# The biaxial strain in the (111) plane that gives ScNiSb (half-Heusler) a chosen lattice thermal conductivity at 300 K

This search looks for the biaxial strain in the (111) plane that brings the lattice thermal conductivity at 300 K of ScNiSb (half-Heusler) to 15.8 W/(m K). A deviation of up to 0.1 W/(m K) is accepted. All runs use PBEsol in VASP. The set of possible settings was limited to -0.5, 0, +0.5 and +1 %.

Run one is at +0.5 %, with a result of 14.4 W/(m K).

This is too low. One run does not show which direction to go, so a second run is made at 0 %. It gives 15.3 W/(m K).

The last two runs suggest, on a straight line, a setting of about -0.28 %. The closest available choice is -0.5 %, which gives 15.8 W/(m K).

The result falls within the tolerance. In total, the search took three runs.